Among 10 crystals that contain ruthenium, one with a mean nearest-neighbour distance of 1.873 Å to within 0.010 Å was sought. Candidates were calculated one at a time with HISS in the unnamed code. Each candidate's mean atomic mass, known before the search, is shown below.

```
candidate,structure,mean atomic mass (u)
Ti5Ru3,P4/mmm,68
Ru3Mo,P6_3/mmc,100
RuO2,rutile,44
Al6Cu3PtRu2,P4/mmm,62
FeCoRuGe,R-3m,72
Al2Ru,Fddd,52
Al2Ru,Cmcm,52
Ru2SiGe,P2_1,76
NbRu3,P6_3/mmc,99
Ti3Ru2W,P4/mmm,88
```

In earlier results for crystals that contain ruthenium, a higher mean atomic mass usually came with a larger mean nearest-neighbour distance. Candidates were selected with this in mind.

1. For Al2Ru (Cmcm), the first candidate, the result is 2.540 Å.
2. As the value is above the target, RuO2 is chosen next for its lower mean atomic mass of 44 u, and it gives 1.880 Å.

The search thus ends with this crystal, which meets the target within the tolerance.